**Finding the share of Se replaced by S that sets the density of AlAgSe2 (I-42d)**

At which share of Se replaced by S does the density of AlAgSe2 (I-42d) reach 3.8 g/cm³, within 0.1 g/cm³? Calculations with rMS-RPBEl in VASP answer this. Only the values 0, 25, 50, 75 and 100 % can be sampled in the calculations.

The first run, at 0 %, gives 4.8 g/cm³. Run one used the outermost setting, and the value came out too high. The remaining settings are all on one side. The search moved to 50 %. This run gave 4.4 g/cm³.

The last change helped but fell short. At 75 %, further along, the result is 4.1 g/cm³. The last two runs, joined by a straight line, point to about 100 %. At 100 %, the nearest available setting, the result is 3.8 g/cm³. The target is reached at 100 %, where the value is 3.8 g/cm³. This took four runs.